At which biaxial strain in the (001) plane does the band gap of Ba2ZrTiO6 (Fm-3m) reach 2.809 eV, give or take 0.008 eV? Calculations with SCAN in VASP can answer that. Runs are possible at 0, +0.5, +1 and +1.5 %, and at no other settings.

We start at +1.5 % and get 2.701 eV. The opening run sat at one end of the range of settings, and its value was too low. With only one direction left to explore, we move to +1 %, which produces 2.740 eV. The linear estimate from the last two runs is about +0.12 %. The nearest setting to that is 0 %, and the run there gives 2.824 eV. Since the runs at 0 % and +1 % bracket the target, we try +0.5 %, which lies between them, and get 2.783 eV. The search ends without a match. Settings 0 % and +0.5 % sit next to each other and bracket the target of 2.809 eV, but both results miss it by more than the tolerance. Of the two, 0 % comes closer, with 2.824 eV. Drawing a straight line between them puts the target at roughly +0.18 %.